**Locating the biaxial strain in the (110) plane at which NbCoPb (half-Heusler) reaches a set band gap**

Question: at which biaxial strain in the (110) plane does the band gap of NbCoPb (half-Heusler) reach 0.78 eV, within 0.02 eV? We answer it with calculations using PBEsol in VASP. The available settings are 0, +1.5, +3 and +4.5 %. There are no runs at any other setting.

At 0 %, the result is 0.96 eV. We started at one end of the settings and landed too high. So the search continues on the only side left, with +1.5 %, giving 0.90 eV.

A linear estimate from the last two runs gives about +4.5 %. The closest available setting is +4.5 %, and it gives 0.51 eV. A straight line through the last two runs reaches the target at about +2.4 %. The nearest available setting is +3 %, which gives 0.78 eV. +3 % gives 0.78 eV, which meets the target of 0.78 eV. That took four runs.